The mean nearest-neighbour distance of ZrN (rock salt) depends on the share of N replaced by C. Target: 2.3226 Å, tolerance 0.0030 Å. Each run is an AM05 calculation in SIESTA. Runs are possible at 0, 25, 50, 75 and 100 % only.

The first run is at 100 %. It gives 2.3343 Å. The first run used a setting at the end of the range. Its result was too high. Only settings on one side remain. The next run uses 75 %. It gives 2.3213 Å. That meets the target of 2.3226 Å within the tolerance. No further runs are needed.